**Biaxial strain in the (001) plane required for a target strain normal to the plane in Nb3Au2 (I4/mmm)**

We want to find the biaxial strain in the (001) plane that brings the strain normal to the plane of Nb3Au2 (I4/mmm) to -0.54 %, within 0.10 %. The strain normal to the plane is calculated with r2SCAN, using VASP. Only the settings -1, -0.5, +0.5 and +1 % can be used for the calculations.

We start at +1 %, which gives -0.93 %. So far the result is too low. It is known that a crystal that is stretched in a plane usually gets thinner across it, and this points to +0.5 % as the next setting. That run gives -0.48 %.

This is within the tolerance, so the search ends here after two runs. Interpolation between the runs puts the exact value of -0.54 % at about +0.567 %.